For ZrTi3O8 (C222), find the biaxial strain in the (100) plane that gives an in-plane stress of 5.902 GPa, within 0.700 GPa. Method rigid-ion Morse, program LAMMPS 22 Jul 2025. Choice of setting is restricted to -2.4, -1.2, +1.2 and +2.4 %.

The first setting, -1.2 %, gives -3.385 GPa.

The value is too low. Since more stretching needs more tensile stress, the next setting is +1.2 %, which gives 3.225 GPa.

The last two points, joined by a straight line, give about +2.2 %. Closest available is +2.4 %, giving 6.266 GPa.

This is within tolerance, and the search ends after three runs.